Question: at which biaxial strain in the (0001) plane does the density of W3MoTe2Se6 (P3m1) reach 9.340 g/cm³, within 0.020 g/cm³? Calculations with PBE+D3(BJ) in VASP answer it. The accessible settings are limited to -1.5, -0.75, 0, +0.75 and +1.5 %.

The first run, at 0 %, gives 9.120 g/cm³.

The result so far is too low. As stretching a crystal usually lowers its density, the search moves to -1.5 %, which yields 9.343 g/cm³.

This matches the target of 9.340 g/cm³ within the tolerance, so the search ends after two runs.